### Minimum direct gap across crystals that contain oxygen: search for a target value

The goal is a minimum direct gap of 3.288 eV, with a tolerance of 0.100 eV. We go through 10 crystals that contain oxygen one at a time and calculate the minimum direct gap with RPBE in GPAW. The crystal structures come from a prior relaxation with LDA.

Below, each candidate appears with its known mean atomic mass.

| candidate | mean atomic mass (u) |
|---|---|
| AlIn3O6 (R3) | 47 |
| Si2N2O (Cmc2_1) | 20 |
| SnSiO4 (C2) | 35 |
| MgZn2O3 (Imm2) | 34 |
| YNbSiGeO8 (I-4m2) | 34 |
| ZrTiSn2O6 (P4mm) | 47 |
| ZrTiPb2O6 (P4mm) | 65 |
| Sr2ZrTiO6 (P4mm) | 41 |
| Ta2O5 (Cmmm) | 63 |
| SiGeO4 (P-6m2) | 27 |

For crystals that contain oxygen, earlier results indicate that the mean atomic mass and the minimum direct gap mostly move in opposite directions. The search therefore picks candidates by their mean atomic mass.

A calculation on ZrTiSn2O6 opens the search and returns 1.663 eV.

To bring the result up toward the target, we choose a lower mean atomic mass: SiGeO4 with 27 u, giving 4.478 eV.

Joining the last two results by a straight line gives a mean atomic mass of roughly 35 u. We take SnSiO4 (35 u), the nearest candidate left, and obtain 3.278 eV.

With this result, the crystal matches the target, and the search finishes.